Matching a chosen volume per atom within crystals of space group C2/c that contain boron

Of 13 crystals of space group C2/c that contain boron, one is sought whose volume per atom is 11.8 Å³, within 0.3 Å³. Runs use PBE in VASP 6.6.1, one candidate after another. Below are the candidates and their already known mean atomic mass.

```
candidate   mean atomic mass (u)
Zr2CrRe2B6                  61.1
La2ZnNi2B2                  68.9
Mn3Cr2B2                    41.5
Co2Ni2B3                    38.2
ErNi2B2                     61.3
La2AlFe2B2                  62.6
Ni4B3                       38.2
Pr2Fe3B4C2                  47.0
Na4B2O5                     17.6
La2GaCo2B2                  69.6
TbNi2B2                     59.6
NaMgBO3                     17.7
VNi2B12                     19.9
```

Earlier results for crystals of space group C2/c that contain boron show that those with a higher mean atomic mass mostly have a larger volume per atom. This guides the choice here, though the rule is drawn from crystals of space group C2/c that contain boron only.

Pr2Fe3B4C2 is calculated first and gives 10.9 Å³.

Too low. The next candidate should have a higher mean atomic mass, so Zr2CrRe2B6 (61.1 u) is tried. It gives 11.1 Å³.

The result falls short. Choosing a higher mean atomic mass leads to La2AlFe2B2 (62.6 u), which gives 16.0 Å³.

Above the target, so the search moves to a lower mean atomic mass. ErNi2B2, with 61.3 u, gives 11.9 Å³.

This crystal is the one sought. The search is complete after four runs.